Among 12 films with (110) faces, I look for an electron affinity of 4.22 eV within 0.10 eV. Each candidate is calculated in turn with HSE06@PBE in GPAW. For the crystal structures, I relied on a prior relaxation performed with PBEsol.

The band gap of each candidate is known from earlier calculations and is listed in the table below.

\begin{tabular}{lrrr}
\hline
candidate & crystal structure & film & band gap (eV) \\
\hline
Li4PC2N3(110) & Amm2 & 8.0 Å & 3.96 \\
CdSe(110) & zinc blende & 4.3 Å & 2.69 \\
MgZnO2(110) & P4/mmm & 4.2 Å & 2.92 \\
ZnO(110) & zinc blende & 6.5 Å & 3.02 \\
BaPbTe2(110) & – & 10 Å, Pb at the surface & 1.25 \\
Rb4HCl3(110) & P4/mmm & 16.1 Å & 3.85 \\
CdO(110) & – & 9 Å, Cd at the surface & 1.39 \\
SiSn(110) & zinc blende & 10.6 Å, H-capped & 1.61 \\
Mg2As2O7(110) & C2/m & 10.2 Å & 5.42 \\
ZnSnP2(110) & I-42d & 6.0 Å & 0.68 \\
Ba3Pb2S5(110) & – & 11 Å, Pb at the surface & 1.29 \\
GaP(110) & zinc blende & 9.6 Å & 1.58 \\
\hline
\end{tabular}

Since earlier results for films with (110) faces mostly pair a larger band gap with a smaller electron affinity, I use the band gap to pick which candidate to try.

I begin with ZnSnP2(110) and find an electron affinity of 4.94 eV. The result exceeds the target. I therefore choose Ba3Pb2S5(110), whose band gap is larger at 1.29 eV, and obtain 4.43 eV. The last two results, joined by a straight line, place the target at a band gap of roughly 1.54 eV. I take GaP(110), whose band gap of 1.58 eV is closest, and obtain 4.17 eV. I therefore take this crystal as the one I was looking for, since its result meets the target within the tolerance. In total I made three runs.